Looking among crystals that contain silver for one with a given mean nearest-neighbour distance

Which of these 15 crystals that contain silver has a mean nearest-neighbour distance of 2.56 Å, give or take 0.03 Å? One candidate at a time, PBE calculations in VASP answer that. Each candidate's mean atomic mass is already available and listed here.

| candidate | structure | mean atomic mass (u) |
|---|---|---|
| CdNiAg3Se4 | P-43m | 90.1 |
| InAgSe | P4/mmm | 100.6 |
| AgPd | P3m1 | 107.1 |
| AgInTe2 | R3m | 119.5 |
| RbAgGeF6 | P3m1 | 42.2 |
| CoCuAg | P2_1/m | 76.8 |
| RbAgF3 | I4/mcm | 50.1 |
| Ag2SO4 | Fddd | 44.5 |
| CuAg2TeS3Cl | Cm | 67.3 |
| YAgSO | I-4m2 | 61.2 |
| CoCu2Ag | Pmmm | 73.5 |
| AgSn2SbO6 | R3 | 56.3 |
| CdCuAg | Cmcm | 94.6 |
| AgIr3 | Cu3Au type | 171.1 |
| Ag2Cl | CdI2 type | 83.7 |

To pick the next candidate, it helps that earlier results for crystals that contain silver show the mean nearest-neighbour distance mostly rising with the mean atomic mass: a higher mean atomic mass tends to mean a larger mean nearest-neighbour distance.

1. Starting with RbAgF3, the result is 2.35 Å.
2. Since the result is below the target, I picked CoCu2Ag, with a higher mean atomic mass of 73.5 u, and got 2.57 Å.

It falls within the tolerance, so the crystal has been found.